Target band gap search in crystals that contain nitrogen

Using the unnamed code with PBE+D3(BJ), candidates from 14 crystals that contain nitrogen are calculated one by one until one has a band gap of 3.64 eV within 0.20 eV. Earlier calculations give the volume per atom of each candidate:

| candidate | volume per atom (Å³) |
|---|---|
| PH12C6SN3 (R3m) | 8.9 |
| H3C2N (Cmc2_1) | 10.0 |
| TiN (rock salt) | 9.3 |
| AlN (zinc blende) | 10.4 |
| TaN (WC type) | 10.7 |
| CdH4C4N2Cl2 (C2/m) | 12.9 |
| AlN (rock salt) | 8.2 |
| ZrN2 (CdI2 type) | 12.9 |
| H14C4N10Cl2O (P1) | 10.4 |
| BN (P-6m2) | 9.0 |
| HgH4C4N2Cl2 (C2/m) | 13.4 |
| ZrN (rock salt) | 11.8 |
| BN (Fmm2) | 9.1 |
| BN (zinc blende) | 5.9 |

The choice is guided by earlier results for crystals that contain nitrogen: where the volume per atom is larger, the band gap is mostly smaller.

Starting with AlN (rock salt) gives 4.69 eV.

Since the result exceeds the target, TiN follows, with a larger volume per atom of 9.3 Å³, and yields 0.00 eV.

From the last two results, a straight line points to a volume per atom near 8.4 Å³. Running PH12C6SN3, at 8.9 Å³, gives 4.18 eV.

That is too high, so a crystal with a larger volume per atom is next: BN (Fmm2), whose volume per atom is 9.1 Å³. It gives 3.66 eV.

Target reached: BN (Fmm2) gives 3.66 eV, close enough to 3.64 eV, after four runs in all.